The aim here is to find the pressure that gives ZrSiO4 (Cmmm) a mean nearest-neighbour distance of 1.825 Å within 0.002 Å. All calculations were done with MACE-MPA-0 in MACE. Only 0, 3, 6 and 12 GPa can be used as settings.

I started at 3 GPa, which gives 1.848 Å.

The value so far is too high. Since pressure usually brings the atoms closer together, I moved to 12 GPa, which gave 1.826 Å. This is within the tolerance of the target, so I stopped the search here.